Selecting from crystals that contain aluminium by maximum zone-centre phonon frequency without LO shift

Which of 10 crystals that contain aluminium reaches a maximum zone-centre phonon frequency without LO shift of 553.3 cm⁻¹, within 20.0 cm⁻¹? To answer this, the maximum zone-centre phonon frequency without LO shift is computed with PBE in VASP 6.6.1 for one candidate at a time.

Each candidate's mean nearest-neighbour distance has been calculated before, and the table below summarizes these results.

| candidate | structure | mean nearest-neighbour distance (Å) |
|---|---|---|
| LiAlS2 | R3m | 2.2425 |
| Li2ZnAl | Heusler | 2.6916 |
| AlIn4As5 | R3m | 2.6141 |
| Al2GaSbAs2 | P3m1 | 2.5195 |
| Al2CoNi | I4/mmm | 2.4784 |
| LaAl3Ni | I4mm | 2.5654 |
| Al2SbP | P-4m2 | 2.4938 |
| GaAlN2 | P-4m2 | 1.9226 |
| ScAl2GaN4 | P4mm | 2.0217 |
| NaAlMo2O8 | P2 | 1.8598 |

For crystals that contain aluminium, a larger mean nearest-neighbour distance has mostly been found together with a lower maximum zone-centre phonon frequency without LO shift in earlier results. The search uses this to decide which candidate to calculate next. The search starts with NaAlMo2O8, and the calculation gives 869.0 cm⁻¹. This is too high, so the next candidate should have a larger mean nearest-neighbour distance. The choice is LiAlS2, whose mean nearest-neighbour distance is 2.2425 Å, and it gives 552.7 cm⁻¹. This crystal satisfies the target within the tolerance, which ends the search after two runs.